We look for the strain along [001] under uniaxial stress that brings the mean nearest-neighbour distance of Sn4SeS7 (Cm) to 2.5688 Å, within 0.0004 Å, using LDA calculations in CP2K 2026.2. Only the settings -2, -1, 0, +1 and +2 % are available for runs.

The search starts at 0 %, which gives 2.5649 Å. The result so far is too low. As stretching a crystal usually moves its atoms apart, the search moves to +2 %, which yields 2.5700 Å. With the target between the results at 0 % and +2 %, the next setting is +1 %, giving 2.5689 Å. This matches the target of 2.5688 Å within the tolerance, so the search ends after three runs. Exactly 2.5688 Å would lie at about +0.97 %, by interpolation between runs.